The task is to determine the biaxial strain in the (001) plane that brings the mean nearest-neighbour distance of In5BiSb4 (Imm2) to 2.838 Å ± 0.001 Å, by calculations with PBEsol in VASP. The accessible settings are limited to -1.5, -0.75, 0, +0.75 and +1.5 %.

Starting at 0 %, the calculation returns 2.832 Å. It is established that stretching a crystal usually moves its atoms apart. With the value so far too low, the search continues at +1.5 %. The result is 2.844 Å. A straight line through the last two runs reaches the target at about +0.75 %. The nearest available setting is +0.75 %, which gives 2.837 Å. This is within the tolerance, and the search ends.